The question is at which pressure the Debye temperature of CaO (rock salt) reaches 668.2 K, within 3.0 K. Calculations with PBEsol in VASP answer it. Only the settings 0, 4, 8, 12 and 16 GPa are available for runs.

The search starts at 8 GPa. The result is 708.7 K.

The value is too high. A single run cannot show the direction. So a second run is made at 4 GPa, giving 690.2 K.

Drawing a straight line through the last two runs puts the target at about −0.8 GPa. The run is made at 0 GPa, as close as possible. It gives 667.9 K.

The condition is fulfilled. No further runs are needed.